To pin down the biaxial strain in the (0001) plane at which ZrTiSe2S2 (P3m1) had a density of 4.84 g/cm³, within 0.02 g/cm³, a series of PBE+D3(BJ) runs was made in GPAW 26.7.0. Only a fixed set of settings was available for the simulations: -4.5, -3, -1.5 and 0 %.

A first calculation at 0 % yielded 4.74 g/cm³.

With the current value too low, the search drew on a basic fact: stretching a crystal usually lowers its density. Following it, the next run was made at −1.5 % and gave 4.84 g/cm³. The run at −1.5 % gave 4.84 g/cm³, close enough to 4.84 g/cm³, and the search ended after two runs.